Task: find the strain along [110] under uniaxial stress at which BeO (P4_2/mnm) has a volume per atom of 7.146 Å³, within 0.009 Å³. The runs use HSE06 in the unnamed code. The available settings are -2, -1, 0, +1 and +2 %, and no others.

First run: 0 %. Result: 7.074 Å³. At this point the value is too low. The next setting follows from a known fact: stretching a crystal usually gives it more volume. So we take +2 %. This gives 7.165 Å³. One result at 0 % and one at +2 % lie on either side of the target. So we run at +1 %. The result is 7.119 Å³. No setting meets the target. The settings +1 % and +2 % are neighbours, and 7.146 Å³ lies between their results. Neither is close enough. The nearest is +2 %, which gives 7.165 Å³. Linear interpolation puts the target at about +1.6 %.